## Band gap of LiNbO3 (R3c) as a function of biaxial strain in the (10-10) plane

The biaxial strain in the (10-10) plane at which the band gap of LiNbO3 (R3c) equals 3.486 eV, to within 0.007 eV, is found by calculations in ABINIT 10.8.3 with PBEsol. The calculations are restricted to the settings 0, +0.8, +1.6 and +2.4 %.

Starting at +0.8 % gives 3.427 eV. Too low, direction unknown. Second run at 0 %: 3.481 eV. With 3.481 eV at 0 %, the condition is fulfilled after two runs.